Objective: find the share of Mo replaced by Nb at which the lattice parameter a of WMo (Cmmm) reaches 3.1488 Å, within 0.0008 Å. Method: PBEsol calculations in Quantum ESPRESSO 7.5. Calculations can be carried out for 0, 6.25, 12.5 and 25 % only, and at no other setting.

A first calculation at 25 % returns 3.1539 Å.

First run at an extreme setting: value too high. Remaining settings are all on one side. Next run: 12.5 %, result 3.1486 Å. The target of 3.1488 Å is met within tolerance, and the search stops here.